**Tuning the minimum direct gap of La2Sn2O7 (Fd-3m) by changing the strain along [001] under uniaxial stress**

Using WC in SIESTA 5.4.2, we will search for the strain along [001] under uniaxial stress at which the minimum direct gap of La2Sn2O7 (Fd-3m) comes to 2.67 eV, allowing a deviation of 0.01 eV. The structures used here were relaxed beforehand with a different method, r2SCAN. Keep in mind that runs can only be done at the following settings: -3, -2, -1 and 0 %.

Starting at 0 %, the result is 2.77 eV. Because we started at an extreme setting and the result was too high, there is only one direction left to go. Next comes −2 %, which gives 2.71 eV.

Next, we draw a straight line through the last two points. It meets the target near −3.3 %, so we run at −3 %, the closest setting, and get 2.66 eV. Here the result matches the target of 2.67 eV within the tolerance, and the search ends.